The share of Sb replaced by As at which Al2GaInSb4 (Pm) attains a chosen bulk modulus

For Al2GaInSb4 (Pm), we searched for the share of Sb replaced by As that brings the bulk modulus to 57 GPa, allowing a deviation of 1 GPa, using PBEsol as implemented in VASP. Runs are available at 0, 25, 50 and 75 % and at no other settings.

The first run, at 0 %, gives 50 GPa. Because the first run was already at a limit of the range and came out too low, the remaining choices all fall on one side. 25 % was next in line and produced 52 GPa. The linear estimate based on the last two runs is about 88 %. Running at 75 %, the nearest setting on offer, gives 60 GPa. Following a straight line through the two most recent runs, we expect the target around 56 %. At 50 %, the nearest available setting, we obtain 57 GPa. This is within the tolerance of the target value, so the search ends here after four runs.

We list the complete sequence of runs below, from first to last.

| share replaced (%) | bulk modulus (GPa) |
|---|---|
| 0 | 50 |
| 25 | 52 |
| 75 | 60 |
| 50 | 57 |